For AlCdSbS4 (I-4), the pressure yielding a lattice parameter c of 11.47 Å to within 0.06 Å is sought. PBEsol calculations with GPAW are used for this purpose. Calculations were restricted to 0, 1.5, 3, 4.5 and 6 GPa.

At 6 GPa, a value of 10.34 Å is obtained. The current value was too low. Given that pressure usually shortens the lattice parameters, a run at 3 GPa was carried out, and 10.85 Å was found. A linear estimate from the last two runs places the target near -0.6 GPa, so the closest available setting, 0 GPa, is used next and yields 11.46 Å. With this value, the target of 11.47 Å is reached within the tolerance after three runs, and the search was stopped.